Screening of crystals of space group P4/mmm that contain iridium for a given Debye temperature

The question is which of 11 crystals of space group P4/mmm that contain iridium has a Debye temperature of 296.2 K, within 7.0 K. The Debye temperature is calculated for one candidate at a time with PBEsol in GPAW 26.7.0.

For each candidate, the mean nearest-neighbour distance has already been calculated. The values are as follows.

```json
[
  {"candidate": "Ta2IrW", "mean nearest-neighbour distance (Å)": 2.76},
  {"candidate": "TaIr", "mean nearest-neighbour distance (Å)": 2.79},
  {"candidate": "CoIr", "mean nearest-neighbour distance (Å)": 2.57},
  {"candidate": "Hg2Ir", "mean nearest-neighbour distance (Å)": 2.75},
  {"candidate": "Al3Co2Ir", "mean nearest-neighbour distance (Å)": 2.49},
  {"candidate": "NiIr", "mean nearest-neighbour distance (Å)": 2.57},
  {"candidate": "TiAl5Ir", "mean nearest-neighbour distance (Å)": 2.58},
  {"candidate": "AlGaIr2", "mean nearest-neighbour distance (Å)": 2.60},
  {"candidate": "Al2CuIr", "mean nearest-neighbour distance (Å)": 2.57},
  {"candidate": "NbRhIr2", "mean nearest-neighbour distance (Å)": 2.73},
  {"candidate": "TaCuIr2", "mean nearest-neighbour distance (Å)": 2.68}
]
```

In earlier results for crystals of space group P4/mmm that contain iridium, the mean nearest-neighbour distances and Debye temperatures mostly move in opposite directions: a larger mean nearest-neighbour distance goes with a lower Debye temperature. The search draws on this.

The search starts with CoIr, for which the calculation gives 479.9 K. Since the value exceeds the target, the next candidate should have a larger mean nearest-neighbour distance. The calculation for Ta2IrW, whose mean nearest-neighbour distance is 2.76 Å, gives 292.7 K. With this result inside the tolerance, the search identifies this crystal as the one sought.